Tuning the volume per atom of GaAlN2 (P-4m2) by biaxial strain in the (001) plane

To find the biaxial strain in the (001) plane that brings the volume per atom of GaAlN2 (P-4m2) to 11.41 Å³ (within 0.02 Å³), a series of PBE calculations was run in Quantum ESPRESSO. Runs are available only at -2, -1, 0, +1 and +2 %.

Run 1 was made at 0 % and gave 11.21 Å³. Current result: too low. It is known that stretching a crystal usually gives it more volume. That points to +1 %, which gives 11.32 Å³. From the last two points, a linear estimate places the target at about +1.8 %. The run at +2 %, the closest setting, returns 11.41 Å³. This lies within tolerance of the target of 11.41 Å³, and the search ends after three runs.